Among 10 crystals of space group P6_222, a crystal with an elastic constant C12 of 67.69 GPa, within 0.70 GPa, was sought by calculating the elastic constant C12 of one candidate after another with PBEsol in the unnamed plane-wave code. Earlier calculations give the formation energy for each candidate, as shown below.

```
candidate	formation energy (eV/atom)
MoPb2	0.67
MoSn2	0.10
SrPt2Si	-0.97
MoSi2	-0.58
WGe2	0.05
NbSi2	-0.66
CrSi2	-0.47
WSi2	-0.38
TaSi2	-0.58
NbGe2	-0.45
```

The choice was guided by earlier results for crystals of space group P6_222, in which a higher formation energy usually accompanied a lower elastic constant C12.

A calculation for WGe2, the first candidate, yields 88.56 GPa. The value being too high, the search turns to MoPb2, which has a higher formation energy (0.67 eV/atom). Its calculated value is 67.51 GPa. Its result meets the target of 67.69 GPa within the tolerance, which identifies it as the crystal sought.